In this example we want to find the share of Sb replaced by As at which the lattice parameter a of Al5Ga3Sb8 (Cm) comes to 15.071 Å, within 0.060 Å. We answer this with calculations using PET-OMat-S+D3(BJ) in UPET. Only 0, 12.5, 62.5, 75 and 100 % are available as settings for the runs, and any answer must be chosen from among them.

A first run at 62.5 % gives us 14.346 Å. This is too low, but from a single run we cannot yet tell which way to go, so we make a second run at 100 %. It gives 13.891 Å.

Using a straight line through the last two points, we estimate that the target lies at about 3 %. The run at 0 %, the nearest available setting, yields 15.054 Å. The result lies within the tolerance, which means the search is finished. Reaching 15.071 Å took three runs.